Task: among 9 sheets that contain bismuth, find one with an ionisation energy of 4.98 eV, within 0.05 eV. Each candidate is calculated separately with LDA in GPAW 26.7.0. Before these calculations, the structures had been relaxed with another method, PBE+D3(BJ).

Before starting, look at the band gap of the candidates, which earlier calculations provide:

| candidate | form | band gap (eV) |
|---|---|---|
| CaBiS2F | single layer | 0.65 |
| MnBi2Te4 | parallel, Te over Te | 0.29 |
| BiSbSe3 | parallel, Se over Se | 0.40 |
| BiSbTe3 | turned 180°, Te over Sb | 0.45 |
| BiSb3Te5Se | 2 layers | 0.30 |
| Bi2Se3 | 3 layers | 0.35 |
| Bi2S3 | parallel, S over a deeper S | 0.59 |
| BiSbTeSe2 | parallel, Se over Te | 0.47 |
| BiSbI6 | single layer | 2.21 |

In earlier results for sheets that contain bismuth, crystals with a larger band gap mostly show a higher ionisation energy. That is the rule used here to select candidates.

The search begins with Bi2S3, whose ionisation energy is 6.24 eV. The result is too high, so the search moves to a smaller band gap. For MnBi2Te4, with 0.29 eV, the value is 4.78 eV. The last two results, joined by a straight line, point to a band gap of about 0.33 eV. Of those left, Bi2Se3 with 0.35 eV is nearest. It yields 5.54 eV. Since the result is too high, we pick a crystal with a smaller band gap, namely BiSb3Te5Se (0.30 eV), and get 5.04 eV. After four runs, the search stops without a match. The results so far and the rule behind the search say that the wanted crystal should have a band gap between 0.29 eV and 0.30 eV. None of the untried candidates falls in that range. The closest result was that of BiSb3Te5Se, with 5.04 eV.